## Zr3HfO8 (I-42m): mean nearest-neighbour distance against biaxial strain in the (001) plane

The workflow varies the biaxial strain in the (001) plane for Zr3HfO8 (I-42m). It stops when the calculated mean nearest-neighbour distance is within 0.0010 Å of 2.0788 Å. All runs use PBE in VASP. Calculations are restricted to the settings 0, +0.75, +1.5 and +2.25 %.

A first calculation is made at 0 %. It returns 2.0722 Å.

The current value is too low. It is known that stretching a crystal usually moves its atoms apart. The search therefore moves to +0.75 %, which gives 2.0793 Å.

This meets the tolerance. The workflow ends the search.